# Which of the crystals that contain tin has the wanted volume per atom

Among 9 crystals that contain tin, we look for one whose volume per atom is 31.5 Å³, to within 0.5 Å³. Each candidate is calculated separately with PBE, using VASP.

We already know the mean atomic mass of each crystal, and the table gives these values.

| candidate | structure | mean atomic mass (u) |
|---|---|---|
| SnPb4S5 | I4/mmm | 110.78 |
| NaLiSn4As4 | P2/m | 80.45 |
| SnPb4Te2Se3 | Cm | 143.96 |
| ZnSnSe2 | I4/mcm | 85.51 |
| Ti2SnPb3O9 | Pm | 65.34 |
| SrGaSnH | P3m1 | 69.27 |
| TiCo2SnO6 | R3 | 38.04 |
| Ge4Sn7C3 | R3m | 82.68 |
| Au3PdSn2 | C2/m | 155.79 |

Among crystals that contain tin, a higher mean atomic mass has mostly gone together with a larger volume per atom in earlier results. This helps us decide which candidate to try next. The calculation for SrGaSnH comes first and gives 22.6 Å³. Since the value is too low, the next candidate should have a higher mean atomic mass. We take SnPb4S5, with 110.78 u, which gives 26.7 Å³. This is too low, so we turn to a crystal with a higher mean atomic mass: SnPb4Te2Se3, whose mean atomic mass is 143.96 u. It gives 31.7 Å³. This crystal is the one we were looking for, so the search ends here.